To find the biaxial strain in the (0001) plane at which WSeS (P6_3mc) attains an effective electron mass of 0.52 mₑ, within 0.01 mₑ, we performed a series of LDA calculations with PySCF. The structures entering the calculations were taken from an earlier relaxation with PBE+D3(BJ). Since runs are possible only at -2, -1, 0, +1 and +2 %, the answer is restricted to these values.

The search started from 0 %, which gives a value of 0.45 mₑ. With the value below the target and only one run available, we probed the dependence with a calculation at -1 %, which gives 0.42 mₑ. The straight line defined by the last two results crosses the target at approximately +2.3 %, so the next run was made at +2 %, the nearest available setting. It yields 0.52 mₑ. The result is thus within the tolerance, and the search concluded after three runs in total.